The target is a density of states near the Fermi level of 0.64 states/eV per atom, within 0.01 states/eV per atom. The candidates are 9 crystals that contain tantalum. Each is calculated in turn with LAK in VASP 6.6.1. Earlier calculations give the mean nearest-neighbour distance of each candidate. The table lists these values.

| candidate | mean nearest-neighbour distance (Å) |
|---|---|
| TaVSi2 (Pmmm) | 2.55 |
| Ta3Ru (Fm-3m) | 2.83 |
| TaNb2CN2 (P3m1) | 2.24 |
| TaCo2Mo (Cmmm) | 2.68 |
| Ta4PtSnC4 (P3m1) | 2.16 |
| Ta2InC (P6_3/mmc) | 2.42 |
| Ta3NbC4 (Cmmm) | 2.24 |
| TiTa3C4 (Cmmm) | 2.23 |
| TaNiSi (half-Heusler) | 2.46 |

For crystals that contain tantalum, mean nearest-neighbour distances and densities of states near the Fermi level mostly rise together in earlier results. So a larger mean nearest-neighbour distance points to a higher density of states near the Fermi level. The choice follows this rule.

We start with Ta3NbC4. The result is 0.31 states/eV per atom.

The result lies below the target. So we move to a larger mean nearest-neighbour distance. TaCo2Mo, with 2.68 Å, gives 0.89 states/eV per atom.

Draw a straight line through the last two points. It meets the target near a mean nearest-neighbour distance of 2.49 Å. TaNiSi is closest, at 2.46 Å, and yields 0.64 states/eV per atom.

This matches the target of 0.64 states/eV per atom. The crystal sought is found after three runs.